Among 12 films with (11-20) faces, one with a surface energy of 1.218 J/m², to within 0.100 J/m², is sought. Each candidate is calculated in turn with PBE in the unnamed code. The table lists the mean nearest-neighbour distance of each candidate from earlier calculations.

| candidate | crystal structure | film | mean nearest-neighbour distance (Å) |
|---|---|---|---|
| In4SbAs3(11-20) | P3m1 | 6.7 Å | 2.69 |
| GeSnTeSe(11-20) | R3m | 14.9 Å | 2.74 |
| Si5C3(11-20) | R3m | 7.9 Å | 1.85 |
| Ga2InSbAs2(11-20) | P3m1 | 8.6 Å | 2.54 |
| WSi2(11-20) | P6_422 | 10.0 Å | 2.54 |
| CdSe(11-20) | NiAs type | 8.1 Å | 2.77 |
| NbN(11-20) | NiAs type | 8.9 Å | 2.12 |
| TiTaC2(11-20) | R-3m | 7.8 Å | 2.13 |
| HfTaC2(11-20) | R-3m | 8.0 Å | 2.18 |
| AlAg(11-20) | R-3m | 13.3 Å | 2.77 |
| AlGa2AsP2(11-20) | P3m1 | 3.9 Å | 2.33 |
| MgCdTe2(11-20) | R3m | 13.9 Å | 2.80 |

Earlier data on films with (11-20) faces show that the surface energy is mostly lower where the mean nearest-neighbour distance is larger. This holds for films with (11-20) faces and directs the search.

First, In4SbAs3(11-20) is calculated: 0.368 J/m².

The target lies above this value, so Ga2InSbAs2(11-20), at a smaller mean nearest-neighbour distance of 2.54 Å, is calculated next: 0.420 J/m².

Too low, so the search moves to a smaller mean nearest-neighbour distance. AlGa2AsP2(11-20), with 2.33 Å, gives 0.560 J/m².

This is too low, so a crystal with a smaller mean nearest-neighbour distance is next: TiTaC2(11-20), at 2.13 Å. It gives 3.485 J/m².

A straight line through the last two results puts the target at a mean nearest-neighbour distance of about 2.29 Å. HfTaC2(11-20) comes nearest among those left, at 2.18 Å, and gives 3.383 J/m².

Closest result: AlGa2AsP2(11-20), with 0.560 J/m². According to the results and the search rule, the wanted mean nearest-neighbour distance lies between 2.18 Å and 2.33 Å. None of the untried candidates has a value there.